# Finding the biaxial strain in the (100) plane that gives FeCo2Ni4Au (Pmm2) a target in-plane stress

The study seeks the biaxial strain in the (100) plane at which FeCo2Ni4Au (Pmm2) has an in-plane stress of −6.2 GPa, within 0.5 GPa. We run PBEsol in VASP to find it. Runs are available at -2, -1, +1 and +2 % and at no other setting.

We start at −1 % and obtain −2.8 GPa. It is known that more stretching needs more tensile stress. As the present result is too high, the search continues with −2 % and finds −6.0 GPa. The value is close enough to the target, so the search concludes after two runs.